From a set of 17 crystals of four elements, a crystal with a maximum zone-centre phonon frequency without LO shift of 468.2 cm⁻¹, within 20.0 cm⁻¹, is to be found. For this, PBE calculations in VASP are carried out on one candidate after another.

Values of mean atomic mass, already available for each candidate, are as follows.

```json
[
  {"candidate": "HfSi2SnO8", "structure": "Pmmm", "mean atomic mass (u)": 40.11},
  {"candidate": "Ti2NiPtSi2", "structure": "Pmc2_1", "mean atomic mass (u)": 67.61},
  {"candidate": "TaPbAsO6", "structure": "P312", "mean atomic mass (u)": 62.12},
  {"candidate": "Zn2BeHgS4", "structure": "P3m1", "mean atomic mass (u)": 58.58},
  {"candidate": "Li2NbPO6", "structure": "R3", "mean atomic mass (u)": 23.38},
  {"candidate": "BaSrZr2O6", "structure": "R3m", "mean atomic mass (u)": 50.34},
  {"candidate": "Al3Ga2As2P3", "structure": "Imm2", "mean atomic mass (u)": 46.32},
  {"candidate": "In4SbAsP2", "structure": "Amm2", "mean atomic mass (u)": 89.74},
  {"candidate": "YPb2BiO6", "structure": "Fm-3m", "mean atomic mass (u)": 80.83},
  {"candidate": "AlInSbAs", "structure": "R3m", "mean atomic mass (u)": 84.62},
  {"candidate": "BaMgC2O6", "structure": "R-3m", "mean atomic mass (u)": 28.17},
  {"candidate": "B4Sb2AsP", "structure": "P-42m", "mean atomic mass (u)": 49.08},
  {"candidate": "Y3BePS4", "structure": "P-43m", "mean atomic mass (u)": 48.33},
  {"candidate": "MgScGaO4", "structure": "R3m", "mean atomic mass (u)": 29.00},
  {"candidate": "Ba2TaBiO6", "structure": "Fm-3m", "mean atomic mass (u)": 76.06},
  {"candidate": "ScBiTeO2", "structure": "I4mm", "mean atomic mass (u)": 82.71},
  {"candidate": "Sc2AlGaN4", "structure": "C2/m", "mean atomic mass (u)": 30.33}
]
```

In earlier results for crystals of four elements, the mean atomic masses and maximum zone-centre phonon frequencies without LO shift mostly move in opposite directions: a higher mean atomic mass goes with a lower maximum zone-centre phonon frequency without LO shift. The search draws on this. Beginning with Ba2TaBiO6, the calculation yields a maximum zone-centre phonon frequency without LO shift of 776.6 cm⁻¹. This is above the target, so a crystal with a higher mean atomic mass is taken next. The choice is In4SbAsP2, whose mean atomic mass is 89.74 u, and it gives 283.1 cm⁻¹. Joining the last two results by a straight line places the target near a mean atomic mass of 84.61 u. Among the candidates left, AlInSbAs (84.62 u) is the closest, and its calculation yields 333.3 cm⁻¹. To bring the result up, a candidate with a lower mean atomic mass is needed. The next calculation is for YPb2BiO6, with a mean atomic mass of 80.83 u, and gives 718.6 cm⁻¹. The result lies above the target. Moving to a higher mean atomic mass, the next candidate is ScBiTeO2 (82.71 u), which gives 456.7 cm⁻¹. This crystal is therefore the one sought, and the search ends here.